**Selection of a crystal from crystals of space group C2/m that contain sulfur by its density**

Which of 12 crystals of space group C2/m that contain sulfur has a density of 6.732 g/cm³, within 0.200 g/cm³? This was determined by calculating the density of one candidate at a time in Quantum ESPRESSO with PBE. For each candidate, the mean atomic mass is already available:

```
candidate,mean atomic mass (u)
KAu3S2,116
Zr2TiSnS8,50
Mn2TeS,67
ScTaPb2S6,83
AgPS3,47
La4SeSO4,73
Pb2SO5,66
KPS3,33
Ta2S5,75
Pb2BiPS6,85
BaSn2PbS4,89
InAuS2,94
```

Among crystals of space group C2/m that contain sulfur, mean atomic mass and density mostly rise together according to earlier results. This trend was used to pick the next candidate.

A first calculation for Ta2S5 yields 3.985 g/cm³. As the result is below the target, KAu3S2 was chosen next for its higher mean atomic mass (116 u). This gives 6.843 g/cm³. The result lies within tolerance, so this is the crystal being searched for.